Target: a density of 10.370 g/cm³ for CoPd (WC type), within 0.007 g/cm³. Setting varied: strain along [0001] under uniaxial stress. Method: EAM in LAMMPS 22 Jul 2025. The data set covers -1.5, -0.75, 0, +0.75 and +1.5 % and no other settings.

Run 1 is at 0 %. The result is 10.410 g/cm³. Because stretching a crystal usually lowers its density, a value that is too high calls for a move to +0.75 %. The run with +0.75 % gives 10.373 g/cm³. This is within the tolerance. The search ends here.